## Matching a desired effective hole mass across crystals with the rock-salt structure

To find which of 9 crystals with the rock-salt structure reaches an effective hole mass of 1.232 mₑ within 0.030 mₑ, the candidates are calculated one after another with FLEUR at the LDA level. The crystal structures used here had previously been relaxed with PBEsol. Earlier calculations provide the band gap for every candidate, as summarised below.

| candidate | band gap (eV) |
|---|---|
| CaO | 3.47 |
| KBr | 4.08 |
| CsH | 1.88 |
| NaBr | 3.84 |
| SrO | 3.15 |
| BaS | 1.97 |
| LiCl | 6.22 |
| SrS | 2.21 |
| LiBr | 4.86 |

Since earlier results for crystals with the rock-salt structure show that those with a larger band gap mostly have a larger effective hole mass, the band gap of each candidate offered a guide to where its effective hole mass would lie.

Calculated first, LiBr has an effective hole mass of 0.993 mₑ.

As the result falls short of the target, the search turns to a crystal with a larger band gap, namely LiCl (6.22 eV), and obtains 1.252 mₑ.

This value matches the target of 1.232 mₑ within the tolerance, so this crystal is the one sought.